### Finding the right pressure for a target lattice parameter c in RhRu (C2)

Using PBEsol in GPAW, I looked for the pressure at which the lattice parameter c of RhRu (C2) equals 5.0279 Å to within 0.0040 Å. Only the following settings could be computed: 0, 4, 8, 12 and 16 GPa.

The first calculation, at 8 GPa, comes out at 5.0117 Å. So far the value was too low. It is well established that pressure usually shortens the lattice parameters, so the next setting to try was 4 GPa, and it gave 5.0299 Å. That is close enough to the target of 5.0279 Å, so the search ends after two runs. By interpolation between the runs, 5.0279 Å itself lies at about 4.44 GPa.